From a set of 9 crystals of space group P6/mmm, a crystal with a Debye temperature of 229 K is sought, with a tolerance of 10 K. The Debye temperature is computed for one candidate at a time using SevenNet-0 in SevenNet. For all candidates, the mean nearest-neighbour distance has already been calculated. The values are collected below.

| candidate | mean nearest-neighbour distance (Å) |
|---|---|
| ThCu2H2 | 2.105 |
| RbSrAu10 | 2.935 |
| YbPd5 | 2.743 |
| MoB2 | 1.975 |
| ThNi2H2 | 1.913 |
| LaLuRh6B4 | 2.365 |
| MgB2 | 2.018 |
| CrB2 | 1.901 |
| NbFe6Si6 | 2.396 |

For crystals of space group P6/mmm, previous results indicate that the Debye temperature is mostly lower where the mean nearest-neighbour distance is larger. The next candidate is chosen on this basis.

LaLuRh6B4 is taken as the first candidate. The calculated Debye temperature is 360 K. Since the result exceeds the target, the next candidate should have a larger mean nearest-neighbour distance. YbPd5, at 2.743 Å, is selected and yields 252 K. From the last two results, a linear estimate indicates a mean nearest-neighbour distance of approximately 2.823 Å. The next candidate is therefore RbSrAu10 (2.935 Å), with the result 137 K. The search ends without a match. Based on the results so far and the rule that guided the search, the wanted crystal should have a mean nearest-neighbour distance between 2.743 Å and 2.935 Å, but none of the remaining candidates falls in that interval. After three runs, the closest result was that of YbPd5, at 252 K.